### Selecting among crystals that contain nitrogen by band gap

Goal: a band gap of 1.722 eV, within 0.100 eV, among 11 crystals that contain nitrogen. Candidates are calculated singly with HSEsol in VASP. The structures used here come from an earlier relaxation with PBEsol. Each candidate comes with its mean atomic mass, which is already known:

\begin{tabular}{lrr}
\hline
candidate & structure & mean atomic mass (u) \\
\hline
Al3GaP2N2 & Pm & 30.08 \\
SrLi4N2 & I4\_1/amd & 20.48 \\
ScInN2 & Pmm2 & 46.95 \\
ScN & NiAs type & 29.48 \\
BAsPN & P3m1 & 32.68 \\
YSc2Ga3N6 & P3m1 & 39.34 \\
InN & zinc blende & 64.41 \\
Ga3SbN2 & I-4m2 & 59.82 \\
Na3V6N11 & P4bm & 26.43 \\
Ga3SbPN & P3m1 & 62.65 \\
Li4BN2Cl & P4/mmm & 12.75 \\
\hline
\end{tabular}

Earlier results for crystals that contain nitrogen show that those with a higher mean atomic mass mostly have a smaller band gap. This guides the choice of the next candidate.

The calculation for Li4BN2Cl, the first candidate, gives 3.439 eV.

Above the target: the next choice is YSc2Ga3N6, with a higher mean atomic mass of 39.34 u, giving 1.731 eV.

Its value matches the target of 1.722 eV within the tolerance, so this is the crystal we were looking for.